Which biaxial strain in the (100) plane sets the volume per atom of Si3Ge3Sn2 (Cm) to a given value

The aim is the biaxial strain in the (100) plane at which Si3Ge3Sn2 (Cm) has a volume per atom of 24.7 Å³ (tolerance 0.1 Å³). Runs were done with PET-MAD-S 1.6 in UPET 0.3.1. Only -1.6, -0.8, 0, +0.8 and +1.6 % can be run, and nothing in between.

First run, at 0 %: 24.5 Å³. The value so far is too low. Since stretching a crystal usually gives it more volume, the next setting to try is +0.8 %, which gives 24.8 Å³. The target was 24.7 Å³, and this result is within the tolerance, which ends the search. The exact value 24.7 Å³ lies at about +0.533 %, by interpolation between runs.